Finding the pressure that gives PtSiSnC (R3m) a target volume per atom

The task is to find the pressure that gives PtSiSnC (R3m) a volume per atom of 14.12 Å³, to within 0.06 Å³. The runs use LDA in GPAW 26.7.0. Calculations are available only at the following settings: 0, 4, 8 and 16 GPa.

Starting at 4 GPa, the run gives 14.43 Å³.
So far the result is too high. It is known that pressure lowers the volume per atom. The search therefore continues with 8 GPa and obtains 14.13 Å³.
Here the result meets the tolerance, and the search ends.